For MnO2 (Pnma), we search for the biaxial strain in the (001) plane that yields a mean nearest-neighbour distance of 1.881 Å within 0.001 Å, running PBE calculations in VASP. We restrict the runs to -3, -1.5, 0, +1.5 and +3 %, and no intermediate settings are computed.

The search starts at 0 %, where the result is 1.890 Å. The current result is too high, and stretching a crystal usually moves its atoms apart. The next run therefore uses -3 % and yields 1.880 Å. This meets the target of 1.881 Å within the tolerance, so no further runs are needed. Interpolation between the runs puts exactly 1.881 Å at about -2.70 %.